Among crystals that contain indium, a crystal with the right band gap

Which of 11 crystals that contain indium has a band gap of 0.7 eV, within 0.1 eV? To find out, the band gap is calculated with PBE in Quantum ESPRESSO 7.5, one candidate at a time. The geometry of each crystal came from an earlier relaxation with PBEsol, a method other than the one used for the values here.

What is known beforehand is the mean atomic mass of each crystal, listed in the table below.

| candidate | structure | mean atomic mass (u) |
|---|---|---|
| InRh | CsCl type | 108.9 |
| YSc2InN4 | I-4m2 | 43.7 |
| InN | zinc blende | 64.4 |
| Ga2In2SbAs3 | Pm | 89.5 |
| Zn3In2 | R-3m | 85.2 |
| In4Au3Sn2 | P-3m1 | 143.1 |
| YInN2 | Pm | 57.9 |
| Lu2InN3 | I4/mmm | 84.5 |
| AlIn3P4 | P-4m2 | 61.9 |
| YSc2InO6 | Cm | 39.0 |
| GaInN2 | Pmn2_1 | 53.1 |

Among crystals that contain indium, the mean atomic mass and the band gap tend to move in opposite directions in earlier results, so a higher mean atomic mass points to a smaller band gap. This helps decide where to look. First in line is Zn3In2, with a calculated band gap of 0.0 eV. The value lies below the target. A lower mean atomic mass is needed, and InN, with 64.4 u, gives 0.0 eV. Being too low, the result points towards a lower mean atomic mass, so YSc2InN4 is tried next. Its mean atomic mass is 43.7 u, and it yields 0.8 eV. This result is close enough to the target of 0.7 eV, which makes this crystal the one sought.